The aim is to establish, by PBE calculations in the unnamed plane-wave code, the biaxial strain in the (001) plane at which the minimum optical phonon frequency of Al2Pt (I4/mmm) equals 179 cm⁻¹ to within 2 cm⁻¹. The settings that can be calculated are -3, -2, -1 and 0 %. Values in between cannot be run.

The first run, at 0 %, gives 146 cm⁻¹.

The initial run was made at a limit of the range, and its value is below the target. With only one side left to explore, the next run is -2 %. The result is 168 cm⁻¹.

Drawing a straight line through the two most recent results puts the target near -3.0 %. At -3 %, the closest available setting, the result is 179 cm⁻¹.

The result is within tolerance of the target of 179 cm⁻¹, and the search closes here.